The target is a mean nearest-neighbour distance of 2.420 Å for Al3In2P5 (R3m), with a tolerance of 0.001 Å. The setting varied is biaxial strain in the (0001) plane, and each point is calculated with PBEsol in VASP. Runs are restricted to -2, -1, 0, +1 and +2 %, with no intermediate settings possible.

The first run, at 0 %, gives 2.408 Å. Because stretching a crystal usually moves its atoms apart, a value that is too low points to +2 % as the next setting. That run gives 2.420 Å. With the result this close to 2.420 Å, within the tolerance, no further runs are needed. The search took two runs.